For ScAlN2 (P3m1), we search for the biaxial strain in the (0001) plane that gives a minimum direct gap of 4.7 eV within 0.1 eV. The calculations use HSE06 in VASP. The calculations start from crystal structures relaxed with PBEsol. The available settings are -4.5, -3, -1.5 and 0 %, and no others.

At −3 %, the first run yields 4.3 eV.

To find the direction from a value that is too low, we add a run at 0 %, which yields 4.7 eV.

The result meets the target within the tolerance, and the search stops after two runs.